Selecting among crystals of space group P6/mmm that contain phosphorus by volume per atom

Out of 10 crystals of space group P6/mmm that contain phosphorus, one with a volume per atom of 14.9 Å³ is wanted, within 0.7 Å³. The volume per atom of each candidate is calculated separately, with PBE in VASP.

For each candidate, the mean atomic mass is already known and is given in the following table.

| candidate | mean atomic mass (u) |
|---|---|
| LaPSe4 | 81 |
| Sc3B2P | 31 |
| Hg3P2 | 133 |
| W3Sn2P | 137 |
| ScSb2P3 | 64 |
| Al3BP4 | 27 |
| ScB2P3 | 27 |
| YTl4P | 156 |
| SiP7 | 31 |
| ScGa2AsP2 | 54 |

For crystals of space group P6/mmm that contain phosphorus, earlier results indicate that the volume per atom is mostly larger where the mean atomic mass is higher. The choice of candidates follows this trend.

The search begins with ScGa2AsP2. Its volume per atom is 31.3 Å³. The result is above the target. We therefore move to a crystal with a lower mean atomic mass, namely Al3BP4 (27 u), which gives 14.6 Å³. With 14.6 Å³, Al3BP4 meets the target of 14.9 Å³. This took two runs.